The task was to find, among 12 sheets that contain indium, one whose band gap was 1.39 eV within 0.08 eV. Candidates were calculated one at a time with PBE+D3(BJ) in VASP.

Each candidate's mean nearest-neighbour distance, taken from earlier calculations, is given in the table.

| candidate | form | mean nearest-neighbour distance (Å) |
|---|---|---|
| YInCl2 | turned 180°, Cl over In | 2.7483 |
| GaIn5Se6 | 2 layers | 2.6117 |
| GaInS2 | parallel, S over a deeper S | 2.4457 |
| InBiPCl | 3 layers | 2.7993 |
| Ga3InSe4 | 2 layers | 2.4923 |
| InAgCl4 | 2 layers | 2.5581 |
| In2Te3 | 2 layers | 2.9361 |
| GaInSeS | parallel, Se over Ga | 2.5115 |
| AlGaIn2Se6 | single layer | 2.4953 |
| ScInSe3 | 2 layers | 2.5929 |
| InSbTe3 | 2 layers | 2.9656 |
| In2BrClO2 | single layer | 2.3104 |

Among sheets that contain indium, earlier results had shown that the band gap was mostly smaller where the mean nearest-neighbour distance was larger. We used this to pick candidates.

First, In2Te3 was calculated and gave 0.00 eV. This was too low, so the next candidate had a smaller mean nearest-neighbour distance: GaIn5Se6, at 2.6117 Å. It gave 1.04 eV. A straight line through the last two results put the target at a mean nearest-neighbour distance of about 2.5025 Å. Of those left, AlGaIn2Se6 came nearest, at 2.4953 Å, and gave 1.16 eV. The value fell short of the target, so we moved to a smaller mean nearest-neighbour distance and took GaInS2 (2.4457 Å), which gave 1.35 eV. This was the crystal the search had been looking for, found after four runs.